Matching a target minimum direct gap within a set of crystals that contain sulfur

Among 10 crystals that contain sulfur, one with a minimum direct gap of 1.303 eV, within 0.100 eV, was searched for by calculating candidates one by one with r2SCAN+SOC in the unnamed code. Earlier calculations provide the formation energy for every candidate, as given below.

| candidate | formation energy (eV/atom) |
|---|---|
| In2CuAgS4 (I-4) | −0.622 |
| ZnPbSeS (R3m) | −0.576 |
| GaAgSnS4 (I-4) | −0.567 |
| Cd4SeS3 (P3m1) | −0.805 |
| Zn4SeS3 (P3m1) | −0.947 |
| BeCu2SiSeS3 (Cm) | −0.655 |
| LiGaS2 (I-42d) | −1.214 |
| ZnCu2SiSeS3 (Cm) | −0.636 |
| In2AgAuS4 (I-4) | −0.496 |
| Mg3SeS2 (Imm2) | −1.594 |

The choice of the next candidate was based on earlier results for crystals that contain sulfur, in which a higher formation energy mostly accompanies a smaller minimum direct gap. The first candidate, BeCu2SiSeS3, gives a minimum direct gap of 1.729 eV. Next, In2AgAuS4 was chosen for its higher formation energy of −0.496 eV/atom, since the previous value was too high. It yields 0.160 eV. Following the linear estimate of about −0.612 eV/atom for the formation energy, the next candidate was In2CuAgS4 (−0.622 eV/atom), which yields 0.429 eV. The result falls short of the target. Moving to a lower formation energy, we calculated ZnCu2SiSeS3 (−0.636 eV/atom) and obtained 1.435 eV. With the results in hand and the search rule applied, the wanted crystal is expected to have a formation energy between −0.636 eV/atom and −0.622 eV/atom. Among the candidates not yet tried, none lies in that range, and the search therefore ends here. The closest value was found for ZnCu2SiSeS3, namely 1.435 eV.